**Finding the biaxial strain in the (0001) plane that gives SiC (R3m) the wanted birefringence**

At which biaxial strain in the (0001) plane does the birefringence of SiC (R3m) come to 0.030, within 0.002? Calculations with r2SCAN in the unnamed plane-wave code answer this. Runs can only be set up at the following settings: -1, -0.5, 0, +0.5 and +1 %.

The first run, at 0 %, gives 0.043. With the result above the target and only one run done, the direction is unclear. A run at −1 % gives 0.060.

The last step went the wrong way, so the next run is at +0.5 %, on the other side. It gives 0.035. Drawing a straight line through the last two results gives an estimate of about +0.80 %. We run at +1 %, the nearest available setting, and get 0.026. Between the neighbouring settings +0.5 % and +1 %, the results bracket 0.030, yet both miss the tolerance. Of the two, +1 % comes closest with 0.026. Interpolating linearly, the target would be reached near +0.78 %.